Calculations with PET-MAD-S 1.6+D3(BJ) in UPET 0.3.1 serve to find the strain along [11-20] under uniaxial stress at which the mean nearest-neighbour distance of WS2 (P6_3/mmc) equals 2.4046 Å within 0.0005 Å. No settings other than 0, +1, +2 and +3 % were accessible to the calculations.

At 0 %, the first run yields 2.4080 Å. The first run, at the extreme end of the available settings, gives a value above the target, so only the settings on one side remain. The next is +1 %, which gives 2.4045 Å. The result meets the target of 2.4046 Å within the tolerance, so the search stops here.